## Selecting one of the crystals that contain oxygen by electronic permittivity

Which of 10 crystals that contain oxygen has an electronic permittivity of 5.63, within 0.08? To answer this, candidates are calculated one after another using r2SCAN+D3(BJ) in the unnamed code. Structural relaxation was carried out separately, with r2SCAN, before the present calculations were run. The candidates and their minimum direct gap, as obtained in earlier calculations, are tabulated below.

| candidate | structure | minimum direct gap (eV) |
|---|---|---|
| InGaZnO4 | R3m | 1.8 |
| Ag2BiSbO4 | C2 | 1.3 |
| ScZnGaO4 | R3m | 2.9 |
| K2BiSbO4 | C2 | 2.1 |
| SrTiO3 | I4/mcm | 2.3 |
| LiTaO3 | R3c | 4.4 |
| Na2BiSbO4 | C2 | 1.5 |
| ZnAlGaO4 | R3m | 2.5 |
| Cs2BiSbO4 | C2 | 2.7 |
| Al2O3 | R-3c | 7.1 |

For crystals that contain oxygen, previous results indicate that the electronic permittivity is mostly lower where the minimum direct gap is larger, and the search makes use of this.

First to be calculated is ZnAlGaO4, with an electronic permittivity of 3.62. The result lies below the target. The next choice, Ag2BiSbO4, has a smaller minimum direct gap of 1.3 eV and gives 5.60. This is the crystal that was sought, and the search ends here.